### Matching a desired density within a set of crystals that contain oxygen

Which of 10 crystals that contain oxygen has a density of 3.232 g/cm³, within 0.200 g/cm³? We answer this by calculating candidates one by one with PBEsol in VASP.

Below we list the mean atomic mass of all candidates, which is already known.

| candidate | structure | mean atomic mass (u) |
|---|---|---|
| Ba2ZrHf3Sn2O12 | Cm | 67 |
| CdHgO2 | R-3m | 86 |
| BaZrNbPbO6 | Pmmm | 62 |
| Zn3CdO4 | R-3m | 47 |
| LaNbO4 | P2/c | 49 |
| LiMgPO4 | Pnma | 18 |
| ScIn3Cu4O8 | C2/m | 48 |
| HfSiGeSnO8 | P2 | 44 |
| Li2SO4 | Fddd | 16 |
| Na4VInO6 | Cm | 29 |

In earlier results for crystals that contain oxygen, the mean atomic mass and the density mostly rise together, those with a higher mean atomic mass having a higher density. We follow this trend in choosing.

For LiMgPO4, the first candidate, the result is 2.998 g/cm³.

The value lies below the target, so the next candidate should have a higher mean atomic mass. We choose Na4VInO6 (29 u) and obtain 3.292 g/cm³.

This is the crystal we wanted, and the search ended after two runs.